# Crystals of space group Cmmm: screening for a given volume per atom

The question is which of 12 crystals of space group Cmmm has a volume per atom of 10.060 Å³, within 0.700 Å³. I calculated candidates one at a time using PBEsol in VASP 6.6.1.

This table gives the mean atomic mass of each candidate, known before the search.

| candidate | mean atomic mass (u) |
|---|---|
| TaWGe4 | 109.22 |
| NbAg | 100.39 |
| Ni3Pt | 92.79 |
| HfGe3O8 | 43.70 |
| Nb2Te5 | 117.69 |
| TaW | 182.39 |
| WSnS4 | 71.80 |
| CdSn2Pb3Se6 | 120.44 |
| Nb2V2CN3 | 42.72 |
| RbTa2O5 | 65.92 |
| Fe2NiW2 | 107.61 |
| NbAl | 59.94 |

I chose the next candidate using a trend from earlier results for crystals of space group Cmmm: where the mean atomic mass is higher, the volume per atom is mostly larger as well.

The first candidate is Fe2NiW2, and its volume per atom comes out as 12.300 Å³. Since the result is above the target, I picked Ni3Pt, with a lower mean atomic mass of 92.79 u. Its result is 11.741 Å³. From a linear estimate over the last two runs, the mean atomic mass should be about 48.22 u. The closest remaining candidate is HfGe3O8 at 43.70 u, which gives 10.183 Å³. This crystal fits the target within the tolerance, and I stopped the search after three runs.